### Finding a suitable substitution energy among zinc-doped crystals that contain nitrogen

This page records a search among 13 zinc-doped crystals that contain nitrogen for a substitution energy of 1.24 eV (tolerance 0.10 eV). Each candidate was calculated individually with MACE-MPA-0 as implemented in MACE 0.3.16. The table below gives, for each candidate, the change in volume per atom obtained in earlier calculations.

```
candidate	crystal structure	defect	change in volume (%)
Al3GaIn2N6	P3m1	Zn-doped, cell of 48 atoms	-0.052
Sc2InN3	Amm2	Zn-doped, cell of 24 atoms	-1.396
Sc5InSbN5	P3m1	Zn-doped, cell of 36 atoms	1.697
Al3InN4	P3m1	Zn-doped, cell of 32 atoms	1.049
InB2N3	P3m1	Zn-doped, cell of 48 atoms	-1.839
Sc2Al2InN5	R-3m	Zn-doped, cell of 40 atoms	1.134
Al4GaInN6	P3m1	Zn-doped, cell of 36 atoms	0.742
KNa2BN2	I4/mmm	Zn-doped, cell of 30 atoms	-2.444
GaInN2	P3m1	Zn-doped, cell of 36 atoms	1.022
MoN	P6_3/mmc	Zn-doped, cell of 32 atoms	0.464
Al2PN	P3m1	Zn-doped, cell of 36 atoms	-0.147
GaIn5N6	P31m	Zn-doped, cell of 36 atoms	-0.862
AlGaB2N4	P3m1	Zn-doped, cell of 32 atoms	0.298
```

Among zinc-doped crystals that contain nitrogen, a larger change in volume per atom has in earlier results mostly gone together with a higher substitution energy, and the search makes use of this. The value obtained for Zn-doped Sc2InN3, the starting candidate, is 0.33 eV. As the result falls short of the target, the search moves to a larger change in volume per atom. The next candidate, Zn-doped Al2PN (-0.147 %), yields 1.24 eV. This crystal meets the target within the tolerance and is the one sought.